The search looks for the biaxial strain in the (100) plane that brings the density of HfIrRu2O8 (Pmmm) to 8.407 g/cm³ within 0.020 g/cm³, using PBE calculations in Quantum ESPRESSO. Runs are possible only at 0, +1.5, +3 and +4.5 %.

Run 1 at 0 %: 8.568 g/cm³. The value is too high, and stretching a crystal usually lowers its density. The next setting is therefore +3 %, with a result of 8.231 g/cm³.

The linear estimate from the last two runs is about +1.4 %. The next run uses the nearest available setting, +1.5 %, and gives 8.397 g/cm³. With this result inside the tolerance, the search for 8.407 g/cm³ is complete.